The question is which of 15 crystals of space group P3m1 has a maximum zone-centre phonon frequency without LO shift of 352.5 cm⁻¹, within 10.0 cm⁻¹. I calculate the maximum zone-centre phonon frequency without LO shift with PBE+D3(BJ) in VASP, one candidate at a time. The table below lists the mean nearest-neighbour distance of each candidate from earlier calculations.

```
candidate   mean nearest-neighbour distance (Å)
Mg2IBr3                                  2.7209
ScInCS                                   2.2152
Mg3BiSb                                  2.9008
GaTlSeS                                  2.5438
CaZnAsI                                  2.6930
LaScTe3                                  2.8902
CrWSe2S2                                 2.3931
Ga4SeS3                                  2.3750
ZnCdNCl                                  2.1174
Al4TeSe2S                                2.4714
GaSbAs2                                  2.5382
Ga3InSe2S2                               2.4523
ScGaS3                                   2.3503
Ti2Te3Se                                 2.6980
ZrTiSe2S2                                2.5520
```

Earlier results for crystals of space group P3m1 show that those with a larger mean nearest-neighbour distance mostly have a lower maximum zone-centre phonon frequency without LO shift. This relation guides the choice among the candidates.

The first candidate is Mg2IBr3, with a maximum zone-centre phonon frequency without LO shift of 322.5 cm⁻¹.

The value lies below the target, which points to a smaller mean nearest-neighbour distance. The next candidate is CaZnAsI, with 2.6930 Å, and it yields 272.6 cm⁻¹.

The result for CaZnAsI moved away from the target, against the rule of thumb, so mean nearest-neighbour distance is not the only factor. I continue the search. Since the result is below the target, I picked a crystal with a smaller mean nearest-neighbour distance: GaSbAs2, at 2.5382 Å. It gives 269.6 cm⁻¹.

Contrary to the rule, GaSbAs2 ends up further from the target. Mean nearest-neighbour distance does not decide everything, and the search goes on. Since the result is below the target, I picked a crystal with a smaller mean nearest-neighbour distance: Ga4SeS3, at 2.3750 Å. It gives 349.7 cm⁻¹.

This crystal meets the criterion, so I stopped after four runs.